A crystal with an electron affinity of 3.87 eV, within 0.05 eV, is sought among 9 films with (11-20) faces. One candidate at a time is calculated with WC in Quantum ESPRESSO. The structures were not relaxed with the method used here but with r2SCAN.

The table below gives the band gap of each candidate. All values come from earlier calculations.

```json
[
  {"candidate": "SnPb4TeS4(11-20)", "crystal structure": "R3m", "film": "4.2 Å", "band gap (eV)": 1.35},
  {"candidate": "ZnHgSe2(11-20)", "crystal structure": "R3m", "film": "10.4 Å", "band gap (eV)": 0.80},
  {"candidate": "MgGeSb2(11-20)", "crystal structure": "P3m1", "film": "4.4 Å", "band gap (eV)": 0.84},
  {"candidate": "ZnCdTe2(11-20)", "crystal structure": "P3m1", "film": "8.8 Å", "band gap (eV)": 1.75},
  {"candidate": "RbBrO3(11-20)", "crystal structure": "R3m", "film": "12.3 Å", "band gap (eV)": 4.15},
  {"candidate": "ZnCdHgTe3(11-20)", "crystal structure": "P3m1", "film": "9.0 Å", "band gap (eV)": 1.15},
  {"candidate": "MgCdS2(11-20)", "crystal structure": "P3m1", "film": "8.2 Å", "band gap (eV)": 2.43},
  {"candidate": "AlInSbP(11-20)", "crystal structure": "P3m1", "film": "8.5 Å", "band gap (eV)": 1.27},
  {"candidate": "Cd2HgS3(11-20)", "crystal structure": "P3m1", "film": "8.3 Å", "band gap (eV)": 1.23}
]
```

For films with (11-20) faces, earlier results link the band gap to the electron affinity. Those with a larger band gap mostly have a smaller electron affinity. The search makes use of this trend.

For MgGeSb2(11-20), the first candidate, the electron affinity is 4.28 eV. The result is above the target. A larger band gap is chosen next: SnPb4TeS4(11-20), with 1.35 eV, which gives 3.23 eV. A straight line through the last two results puts the target at a band gap of about 1.04 eV. Of the remaining candidates, ZnCdHgTe3(11-20) comes nearest, with 1.15 eV. It gives 4.01 eV. Too high a result calls for a larger band gap. The candidate AlInSbP(11-20), at 1.27 eV, gives 3.90 eV. The crystal therefore meets the target. No further candidates were examined.